### Finding the pressure that gives TiTaC2 (P4/mmm) a target density

Which pressure gives TiTaC2 (P4/mmm) a density of 10.464 g/cm³, within 0.020 g/cm³? We address this with PBEsol calculations in GPAW 26.7.0. Calculations are available only at 0, 5, 10 and 15 GPa.

At 5 GPa, the first calculation yields 10.158 g/cm³.

The current result is too low. It is known that pressure raises the density. This points to 15 GPa, which yields 10.454 g/cm³.

This is within the tolerance, so no further run is needed.